# Band gap across crystals that contain chlorine: search for a target value

The task was to identify, among 10 crystals that contain chlorine, a crystal with a band gap of 2.17 eV ± 0.30 eV. I calculated candidates one by one using G0W0@PBE in ABINIT 10.8.3. The geometries come from a prior relaxation with PBE. The table below lists the mean atomic mass of each candidate, which was already known.

| candidate | structure | mean atomic mass (u) |
|---|---|---|
| CaCl2 | fluorite | 37 |
| SrCl2 | fluorite | 53 |
| NaCl | rock salt | 29 |
| CaCl2 | rutile | 37 |
| CsCaCl3 | cubic perovskite | 56 |
| CsSnI2Cl | P4/mmm | 108 |
| In2BrCl | P4/mmm | 86 |
| La2AsClF2 | P4mm | 71 |
| CaCl2 | Pnnm | 37 |
| TlCl | zinc blende | 120 |

Earlier results for crystals that contain chlorine show that those with a higher mean atomic mass mostly have a smaller band gap. I use this to guide the choice.

Starting candidate: SrCl2, result 7.58 eV.

To bring the value down, I picked CsSnI2Cl, with a higher mean atomic mass (108 u), and got 1.03 eV.

To bring the value up, I picked In2BrCl, with a lower mean atomic mass (86 u), and got 2.02 eV.

This is the crystal the search was meant to find, and no further candidates need checking.